The task is to find, among 11 films with (001) faces, one with an electron affinity of 3.6 eV within 0.2 eV. Candidates are calculated one by one with SCAN in VASP. The geometries used here had been relaxed with PBEsol. The table gives the band gap of the candidates, known from earlier calculations.

| candidate | crystal structure | film | band gap (eV) |
|---|---|---|---|
| LiBr(001) | rock salt | 8.1 Å | 5.8 |
| KI(001) | rock salt | 10.5 Å | 4.7 |
| PtP2(001) | Pa-3 | 5.7 Å | 0.6 |
| NaCl(001) | rock salt | 8.4 Å | 5.9 |
| ZrGeO4(001) | I4_1/a | 10.5 Å | 4.4 |
| Sc3Al2N5(001) | Immm | 22.8 Å | 0.9 |
| PbSe(001) | rock salt | 18.3 Å | 0.9 |
| RbBr(001) | rock salt | 13.6 Å | 5.0 |
| Zr3S2O4(001) | – | 8 Å, S at the surface | 1.8 |
| Zr3Se2O4(001) | – | 8 Å, Se at the surface | 1.1 |
| LaY2N3(001) | – | 15 Å, La at the surface | 0.5 |

Earlier results for films with (001) faces show that those with a larger band gap mostly have a smaller electron affinity. This guides the choice among the candidates.

The search starts with KI(001), which gives 1.2 eV.

The value is too low. With a smaller band gap of 1.8 eV, Zr3S2O4(001) is next and gives 5.2 eV.

The value is too high. With a larger band gap of 4.4 eV, ZrGeO4(001) is next and gives 3.5 eV.

Its result meets the target of 3.6 eV within the tolerance, and the search among the crystals ends.